At what pressure does the lattice parameter a of ZrVN2 (R-3m) come to 3.120 Å, within a tolerance of 0.002 Å? Calculations with PET-OMat-S in UPET are used to find out. For this question the available runs cover 0, 2, 4, 6 and 8 GPa only.

The search begins at 0 GPa, where the result is 3.151 Å. Given that pressure usually shortens the lattice parameters, a result that is too high calls for a move toward 4 GPa. The run there gives 3.131 Å. By a linear estimate from the last two runs, the target should lie near 6.2 GPa. Using the closest available setting, 6 GPa, gives 3.121 Å. This result lies within the tolerance, and the search ends.

The runs described above are listed in the table below in the order in which they were made.

| pressure (GPa) | a (Å) |
|---|---|
| 0 | 3.151 |
| 4 | 3.131 |
| 6 | 3.121 |